The question is at which pressure the band gap of FeSbO2F2 (C2/c) comes to 0.204 eV, within 0.010 eV. It was answered by calculations with LDA using GPAW 26.7.0. Prior to these calculations, the structures were relaxed with r2SCAN. Calculations can be performed only at the following settings: 0, 2, 4 and 6 GPa.

At 0 GPa, the first calculation yielded 0.397 eV. With the first run placed at the end of the range and its value found to be too high, the settings on one side were excluded. The calculation at 4 GPa followed and gave 0.257 eV. According to a straight line through the two latest results, the target lies at about 5.5 GPa. At 6 GPa, the nearest possible setting, 0.198 eV was obtained. With this, the target was reached to within the tolerance after three runs in total.